This search goes through 11 crystals of three elements until one reaches a minimum direct gap of 3.472 eV within 0.100 eV. Calculations use r2SCAN0+D4 in the unnamed plane-wave code, one candidate at a time. Structure relaxation was done earlier, with PBE. The table below lists the known mean atomic mass for every candidate.

<table>
<tr><th>candidate</th><th>mean atomic mass (u)</th></tr>
<tr><td>Hg3SeS2 (P3m1)</td><td>124.14</td></tr>
<tr><td>Al4Bi2O9 (Pbam)</td><td>44.66</td></tr>
<tr><td>Mg3SeS2 (P3m1)</td><td>36.00</td></tr>
<tr><td>In5As2P3 (R3m)</td><td>81.69</td></tr>
<tr><td>Cd3SeS2 (P3m1)</td><td>80.05</td></tr>
<tr><td>In2AsP (P-4m2)</td><td>83.88</td></tr>
<tr><td>Al5As2P3 (R3m)</td><td>37.77</td></tr>
<tr><td>Zn3SeS2 (P3m1)</td><td>56.54</td></tr>
<tr><td>In2SbP (P-4m2)</td><td>95.59</td></tr>
<tr><td>Ga5As2P3 (R3m)</td><td>59.14</td></tr>
<tr><td>ZnCd3O4 (C2/m)</td><td>58.33</td></tr>
</table>

The choice of candidate follows a trend seen in earlier results for crystals of three elements: a higher mean atomic mass mostly comes with a smaller minimum direct gap. Starting with Mg3SeS2, we obtain a minimum direct gap of 4.640 eV. Above the target, so the search turns to a higher mean atomic mass. Zn3SeS2, at 56.54 u, yields 3.444 eV. This is the crystal the search was looking for.